A value of the biaxial strain in the (0001) plane is sought for which ZrMoN2 (P-3m1) has a density of 8.00 g/cm³, within 0.01 g/cm³. The density is calculated with SevenNet-0 using SevenNet. No settings other than 0, +0.5, +1 and +1.5 % are available for runs.

A first calculation is made at 0 %, with the result 8.15 g/cm³. So far the value is too high. It is known that stretching a crystal usually lowers its density, and the search is therefore moved to +0.5 %, where 8.10 g/cm³ results.

A linear estimate from the last two results places the target near +1.50 %. The closest setting available is +1.5 %, which yields 8.00 g/cm³. The result agrees with the target, 8.00 g/cm³, to within the tolerance. The search is therefore stopped.